Locating a target electron affinity among films that contain arsenic

Suppose we need a crystal with an electron affinity of 3.88 eV, within 0.10 eV, from a set of 13 films that contain arsenic. Calculations with WC in SIESTA are done for one candidate after another. The crystal structures had been relaxed beforehand with PBEsol.

We begin from the band gap of each candidate, known from earlier calculations and shown in the table below.

```
candidate,crystal structure,film,band gap (eV)
AlGaSbAs(11-20),P3m1,8.4 Å,1.212
InAs(10-10),wurtzite,14.9 Å,0.494
Al3Ga2InAs6(010),Cm,6.1 Å,0.276
BaCdAsF(100),P4/nmm,13.1 Å,1.141
GaAgAsBr(010),Cc,8.3 Å,1.268
AlGa4AsP4(11-20),R3m,5.8 Å,0.317
AlAs(110),zinc blende,6.0 Å,0.220
Ga5SbAs4(11-20),R3m,8.1 Å,0.910
TiRhAs(110),–,"8 Å, As at the surface",0.167
GaAs(11-20),wurtzite,8.0 Å,1.471
BaCa2As2(100),Cmc2_1,9.3 Å,0.622
Ga3Sb2As(100),Imm2,4.2 Å,1.197
CaCd2As2(11-20),P-3m1,8.7 Å,0.569
```

The choice is guided by a trend seen in earlier results for films that contain arsenic: a larger band gap mostly comes with a smaller electron affinity.

1. A first calculation for BaCa2As2(100) yields an electron affinity of 1.97 eV.
2. This is too low, so we turn to a crystal with a smaller band gap: TiRhAs(110), with 0.167 eV. It gives 3.82 eV.

That settles the search: this crystal is the one that was looked for.